Using PBEsol in the unnamed plane-wave code, the effective hole mass is calculated for one candidate after another, in order to find which of 10 crystals of space group P-6m2 reaches 0.7 mₑ within 0.1 mₑ. Earlier calculations give the following values of band gap for the candidates.

| candidate | band gap (eV) |
|---|---|
| BaP | 0.35 |
| CaLa3As3S | 0.54 |
| Sc2AlBiO6 | 1.84 |
| KCaLuH6 | 1.76 |
| Y2GaInO6 | 2.30 |
| SrLa3As3S | 0.64 |
| Sc2GaInO6 | 2.37 |
| BaLa3As3S | 0.76 |
| Y2ScAlO6 | 3.13 |
| Pb6SeS5 | 1.17 |

Earlier results for crystals of space group P-6m2 show that those with a larger band gap mostly have a larger effective hole mass. This guides the choice of candidates.

Starting with Pb6SeS5, the calculated effective hole mass is 0.3 mₑ. To raise the result, the search moves to a larger band gap: Y2GaInO6, with 2.30 eV, gives 1.1 mₑ. The last two results, joined by a straight line, point to a band gap of about 1.73 eV. The nearest candidate left is KCaLuH6 (1.76 eV), which gives 0.8 mₑ. As this agrees with the target value of 0.7 mₑ within the tolerance, this crystal is the one sought.